We search 10 crystals of space group P6/mmm for a shear modulus of 71.5 GPa, within 2.0 GPa, using MACE-MPA-0 calculations in MACE 0.3.16, one candidate after another. The table below lists the formation energy of every candidate, taken from earlier calculations.

```
candidate  formation energy (eV/atom)
KNi2Hg9                          0.03
AlB2                            -0.07
ThAl2                           -0.45
NbIr6Ge6                        -0.11
CoAgRu2                          1.15
VCo6Si6                         -0.46
YAlCo3Si                        -0.56
HfCo6Si6                        -0.56
FeCoSn2                         -0.07
MnCoSn2                         -0.08
```

For crystals of space group P6/mmm, the formation energy and the shear modulus mostly move in opposite directions in earlier results, with a higher formation energy going with a lower shear modulus. The choice below follows this.

First, CoAgRu2 is calculated, giving 47.7 GPa. That is too low, so the next candidate should have a lower formation energy: KNi2Hg9, with 0.03 eV/atom. It gives 7.6 GPa. Contrary to the rule of thumb, the result for KNi2Hg9 lies further from the target, which shows that formation energy is not all that matters. We carry on. Since the result is too low, we pick a crystal with a lower formation energy, namely YAlCo3Si (-0.56 eV/atom), and get 74.5 GPa. That is too high, so the next candidate should have a higher formation energy: VCo6Si6, with -0.46 eV/atom. It gives 98.9 GPa. Against the rule of thumb, VCo6Si6 takes the result further from the target. Clearly formation energy is not the only factor, and the search continues. Since the result is too high, we pick a crystal with a higher formation energy, namely AlB2 (-0.07 eV/atom), and get 70.7 GPa. Here the search ends, since this is the crystal we wanted.